Finding the biaxial strain in the (110) plane at which La4MnFe3Si4 (P-4m2) reaches a given volume per atom

In this exercise we look for the biaxial strain in the (110) plane at which La4MnFe3Si4 (P-4m2) has a volume per atom of 20.36 Å³, within 0.08 Å³. The calculations are done with MACE-MPA-0 in MACE. Runs are available only at 0, +1.5, +3 and +4.5 %, and no intermediate settings may be used.

The first run, at 0 %, gives 19.81 Å³. At this stage the value is too low. It is known that stretching a crystal usually gives it more volume, and so the setting +1.5 % should bring the value closer to the target. The run gives 20.32 Å³. This falls within the tolerance, and with it the search ends after two runs in all.